## Finding the biaxial strain in the (0001) plane at which AlGaAsN (P3m1) reaches a target volume per atom

The question addressed here is the biaxial strain in the (0001) plane needed for the volume per atom of AlGaAsN (P3m1) to reach 15.367 Å³ within 0.030 Å³. It is answered by PBEsol calculations run in VASP 6.6.1. Calculations are available only at -3, -2, -1 and 0 %.

The first run, at 0 %, gives 16.058 Å³.

So far the value is too high. It is known that stretching a crystal usually gives it more volume. The next run accordingly used -2 % and obtained 15.621 Å³.

A linear estimate from the last two runs places the target near -3.2 %. The closest setting that can be used is -3 %, and it yields 15.387 Å³.

This satisfies the tolerance around the target 15.367 Å³, and the search concludes after three runs.

The following table summarises every run discussed above, listed in the order of execution.

\begin{tabular}{lr}
\hline
strain (\%) & volume per atom (Å³) \\
\hline
0 & 16.058 \\
-2 & 15.621 \\
-3 & 15.387 \\
\hline
\end{tabular}